I want to find the pressure at which MgSnN2 (P3m1) has a lattice parameter a of 3.3692 Å, to within 0.0050 Å. The runs use MACE-MPA-0 in MACE. Runs are possible only at the following settings: 0, 4, 8, 12 and 16 GPa.

The run at 0 GPa comes out at 3.4663 Å. So far the result is too high. It is known that pressure usually shortens the lattice parameters. That points to 4 GPa as the next setting, and it gives 3.4344 Å. Linearly, the last two runs point to about 12.2 GPa. The run at 12 GPa, as close as the settings allow, gives 3.3861 Å. The straight line through the two latest points crosses the target at roughly 14.8 GPa. At 16 GPa, the nearest setting, the value is 3.3683 Å. This meets the target of 3.3692 Å within the tolerance, which ends the search.